# Worked example: choosing among crystals of three elements by maximum instantaneous d-shell moment

In this exercise we search among 14 crystals of three elements for one whose maximum instantaneous d-shell moment is 3.878 μB within 0.090 μB. Each candidate is calculated in turn with PBEsol+DMFT in w2dynamics. The calculations were done on structures relaxed beforehand with a separate method, r2SCAN. The calculations assume a paramagnet at 600 K.

Earlier calculations give the maximum lasting d-shell moment of each candidate, as listed in the table below.

| candidate | max. lasting moment of a d shell (μB) |
|---|---|
| LuVO4 (I4_1/amd) | 0.03 |
| AlCoGe (P4_2/mmc) | 0.11 |
| TiFe2Si (Heusler) | 0.00 |
| YNbN2 (P6_3/mmc) | 0.03 |
| RuGeO4 (Cmmm) | 1.70 |
| LiNbS3 (R3c) | 0.06 |
| MnNiF6 (R-3) | 2.96 |
| Fe2IrSn (F-43m) | 2.67 |
| NiWO4 (P2/c) | 1.84 |
| NbAl6Mo (P4/mmm) | 0.47 |
| TiAl4Cu (I4/mmm) | 0.38 |
| MgFeO2 (P4/mmm) | 3.84 |
| Ti3NO2 (P-3m1) | 0.42 |
| TiFeO3 (R3c) | 3.81 |

The search is guided by a trend seen in earlier results for crystals of three elements. In these, the ones with a larger maximum lasting d-shell moment mostly have a larger maximum instantaneous d-shell moment as well.

The first candidate is Ti3NO2, and its maximum instantaneous d-shell moment comes out as 1.610 μB.

Since the result is too low, we choose MgFeO2, whose maximum lasting d-shell moment of 3.84 μB is larger. The calculation gives 3.858 μB.

We have therefore found the crystal we were looking for, after two runs in total.